**A search among crystals of space group C222 for a chosen effective hole mass**

Of 9 crystals of space group C222, the aim was to identify one with an effective hole mass of 0.417 mₑ, to within 0.080 mₑ. The effective hole mass was obtained with PBEsol in the unnamed code, candidate by candidate. Earlier calculations had provided the minimum direct gap for every candidate. These values are given in the following table.

```
candidate   minimum direct gap (eV)
AlGa2In3P6                     1.15
TiC2O6                         2.89
TiSi2O6                        4.30
SnC2O6                         2.34
Al5InAs6                       1.41
Si3Sn9O16                      1.14
AlGa5P6                        1.50
Al5InP6                        1.53
Ge3Sn9O16                      1.39
```

Previous results for crystals of space group C222 indicated that the minimum direct gap and the effective hole mass mostly rose together, with a larger minimum direct gap usually meaning a larger effective hole mass. This informed the selection.

The calculation for Al5InAs6, the first candidate, gave 0.258 mₑ. The value fell short of the target, and Al5InP6, whose minimum direct gap of 1.53 eV was larger, was calculated next. It gave 0.365 mₑ. This crystal met the target within the tolerance, which concluded the search after two runs.